# Picking one of the crystals of space group Imm2 by its mean nearest-neighbour distance

The question: which of 10 crystals of space group Imm2 has a mean nearest-neighbour distance of 2.4506 Å, within 0.0300 Å? The mean nearest-neighbour distance is calculated with PBEsol in VASP, one candidate at a time.

The mean atomic mass is available for all candidates:

```
candidate   mean atomic mass (u)
CaZn2SeS2                   52.3
La2InSi2Pb                 109.3
CdHg2Te3                   149.4
BaSr3Ni4O8                  47.7
Si3Ge5Sn2                   68.5
BaSrCdO3                    64.2
BaSrRu2O6                   52.3
Ti3GeO4                     35.0
In3AsP2                     80.2
In2BSb3                    101.0
```

Earlier results on crystals of space group Imm2 help here. Where the mean atomic mass is higher, the mean nearest-neighbour distance is mostly larger. The next candidate is chosen on this basis.

First candidate: BaSrRu2O6, with a mean nearest-neighbour distance of 2.1041 Å.

The result is too low. In2BSb3 has a higher mean atomic mass, namely 101.0 u. It comes out at 2.4692 Å.

This is the crystal we wanted. No further candidates are needed.